**SiGeN2O (Cm): biaxial strain in the (001) plane required for a given density**

The biaxial strain in the (001) plane is sought at which SiGeN2O (Cm) has a density of 3.56 g/cm³ (tolerance 0.02 g/cm³). Runs are done with PET-OMat-S in UPET. No settings other than -1.5, 0, +1.5 and +3 % can be run.

Run 1 at 0 %: 3.68 g/cm³. The result so far is too high, and stretching a crystal usually lowers its density. On that basis the search continues with +1.5 %, which returns 3.59 g/cm³.

Not far enough yet. At +3 %, further along, the value is 3.51 g/cm³. Between +1.5 % and +3 % there is no further setting to try, and the target of 3.56 g/cm³ sits between their results without either being close enough. The nearest value is 3.59 g/cm³, from +1.5 %. Interpolation between the two points puts the target at about +2.1 %.